Which of the crystals that contain cadmium has the desired minimum direct gap

Among 11 crystals that contain cadmium, the task is to identify a crystal whose minimum direct gap equals 1.968 eV within 0.060 eV. Each candidate in turn is calculated with r2SCAN in the unnamed code. Earlier calculations give the formation energy for each candidate, as shown in the following table.

```
candidate    structure  formation energy (eV/atom)
Zn5Cd2Te6S         R3m                       -0.56
AlCdNO          Pmc2_1                       -1.48
Zn2CdWO6          Imm2                       -1.59
CdSb              Pbca                       -0.10
Mg2ZnCdSe4       I-42m                       -1.13
K2SrCdSb2       Pmc2_1                       -0.79
Al4CdAs4Se         R3m                       -0.65
Cd5TeSe3S         Imm2                       -0.72
CdGeP2           I-42d                       -0.17
MgCd4Te5           R3m                       -0.67
Zn3CdTe2Se2       P3m1                       -0.63
```

Earlier results suggest a useful rule for crystals that contain cadmium: where the formation energy is higher, the minimum direct gap is mostly smaller. The search followed this rule in choosing candidates.

Starting with Cd5TeSe3S, the calculated minimum direct gap is 0.912 eV.

This is too low, so a crystal with a lower formation energy is tried next: AlCdNO, whose formation energy is -1.48 eV/atom. It gives 1.927 eV.

With this result the search is complete: this crystal is the one that was looked for, and it took two runs to find it.